**Adjustment of share of Se replaced by Te to reach the required Debye temperature of Sn4Se3S5 (R3m)**

For Sn4Se3S5 (R3m), the share of Se replaced by Te is varied until the Debye temperature equals 237.9 K within 4.0 K. Each run is a PBE calculation in the unnamed code. Only the settings 0, 33.3, 66.7 and 100 % can be run.

The first run, at 66.7 %, gives 203.9 K. This is below the target. One run does not show which direction to go, so a second run is made at 0 %. It gives 244.4 K. With the target between the results at 0 % and 66.7 %, the intermediate setting 33.3 % is run next and gives 225.9 K. The results for the adjacent settings 0 % and 33.3 % enclose 237.9 K, yet each lies outside the tolerance. The closest result belongs to 0 % and amounts to 244.4 K. Joining the two results by a straight line gives an estimate of about 12 % for the target.